Among 16 crystals of space group I4/m, one with an electronic permittivity of 6.529, within 0.100, is sought. The electronic permittivity is calculated for one candidate after another with PBEsol in VASP.

The candidates are listed below together with their minimum direct gap, taken from earlier calculations.

| candidate | minimum direct gap (eV) |
|---|---|
| Sr2TiSnO6 | 3.1 |
| Sr2TaAlO6 | 3.6 |
| Ba2NbBiO6 | 2.2 |
| Ba2HfPbO6 | 2.3 |
| Ca2TiSnO6 | 3.2 |
| Sr2HfSnO6 | 4.2 |
| Ca2ZnMoO6 | 2.2 |
| Ba2CaWO6 | 2.9 |
| TiSnPb2O6 | 2.3 |
| Ca2ScVO6 | 1.6 |
| Sr2ScVO6 | 1.4 |
| Sr2ZrSnO6 | 4.1 |
| Ba2CaMoO6 | 2.3 |
| Sr2HfTiO6 | 2.7 |
| Sr2TaInO6 | 4.2 |
| HfTiPb2O6 | 2.3 |

Earlier results for crystals of space group I4/m show that a larger minimum direct gap mostly goes with a lower electronic permittivity. This is used to guide the choice.

As the first candidate, Ba2HfPbO6 is calculated, and its electronic permittivity comes out as 5.212. Too low a value is obtained, so the search moves to a smaller minimum direct gap. For Sr2ScVO6, with 1.4 eV, the result is 6.548. With this result, the search is concluded. This crystal meets the target.